Using SevenNet-0 in SevenNet 0.13.0, we calculate the maximum zone-centre phonon frequency without LO shift of 13 crystals of space group C2/m one by one until a value of 584.7 cm⁻¹, within 20.0 cm⁻¹, is found.

Earlier calculations provide the volume per atom of every candidate. These values are collected in the following table.

| candidate | volume per atom (Å³) |
|---|---|
| InAgO | 20.01 |
| Cu4SiSnO8 | 10.90 |
| Y3Ga2Ir2Sb2 | 21.43 |
| Hf2Ta3C5 | 11.67 |
| Cu5Pt | 12.63 |
| Sc6InN7 | 11.63 |
| HfTi2TaO8 | 11.61 |
| TiTa5C6 | 11.09 |
| TiTa4WC6 | 10.96 |
| Bi4PIO4 | 19.78 |
| W2Si3Ge | 14.14 |
| ZrAlW2C4 | 11.06 |
| YInN2 | 13.99 |

To guide the choice, we rely on earlier results for crystals of space group C2/m: in these, a larger volume per atom is mostly found together with a lower maximum zone-centre phonon frequency without LO shift.

The search opens with W2Si3Ge, which gives 335.5 cm⁻¹.

Too low. Following the rule of thumb, we move to a smaller volume per atom and calculate Cu4SiSnO8 (10.90 Å³), which gives 587.6 cm⁻¹.

This value lies within the tolerance of the target, so this crystal is the one we were looking for.